# Tuning the mean nearest-neighbour distance of LaMn2Si2 (I4/mmm) by biaxial strain in the (001) plane

Goal: find the biaxial strain in the (001) plane that brings the mean nearest-neighbour distance of LaMn2Si2 (I4/mmm) to 2.540 Å, give or take 0.003 Å. Method: PBEsol, code: GPAW. Runs are possible only at -3, -1.5, 0, +1.5 and +3 %.

At −3 % the result is 2.478 Å. Our last value was too low, and since stretching a crystal usually moves its atoms apart, we know where to look next. The run at 0 % gives 2.509 Å. From the last two runs, a straight line predicts the target at roughly +3.0 %. The nearest setting on offer is +3 %. It yields 2.539 Å. That is within the tolerance, so the search ends here.